Which of 11 films that contain oxygen has an ionisation energy of 5.6 eV, within 0.1 eV? The ionisation energy is calculated with PBE in the unnamed plane-wave code, one candidate at a time. From earlier calculations, the candidates have the following mean nearest-neighbour distances.

| candidate | crystal structure | film | mean nearest-neighbour distance (Å) |
|---|---|---|---|
| SrCaTi2O6(100) | I-42m | 10.9 Å | 1.99 |
| Sc2TaNbO8(010) | Cmmm | 6.9 Å | 1.97 |
| V2Tl4O7(10-10) | P-3m1 | 5.3 Å | 1.97 |
| ZrGeO4(010) | Cmmm | 10.1 Å | 1.96 |
| MgZnCd2S2O2(110) | Amm2 | 8.7 Å | 2.09 |
| HfNbO4(010) | Pmmn | 7.2 Å | 2.01 |
| NaFeO2(11-20) | R-3m | 9.2 Å | 2.00 |
| RbLuSO(11-20) | R3m | 5.5 Å | 2.43 |
| MgZn3CdCuO6(10-10) | – | 10 Å, Cu at the surface | 1.96 |
| SiO2(110) | C222_1 | 13.2 Å | 1.59 |
| Cs2O(11-20) | R-3m | 4.3 Å | 2.66 |

In earlier results for films that contain oxygen, mean nearest-neighbour distances and ionisation energies mostly move in opposite directions, a larger mean nearest-neighbour distance going with a lower ionisation energy. This guides the choice. SiO2(110) comes first and yields 6.5 eV. Above the target, so a larger mean nearest-neighbour distance is needed: ZrGeO4(010), at 1.96 Å, gives 6.9 eV. ZrGeO4(010) moves away from the target, so mean nearest-neighbour distance is not the only factor. Continuing. To come down, the search turns to a larger mean nearest-neighbour distance: MgZnCd2S2O2(110) (mean nearest-neighbour distance 2.09 Å) yields 5.6 eV. This matches 5.6 eV within the tolerance, so this crystal is the one looked for.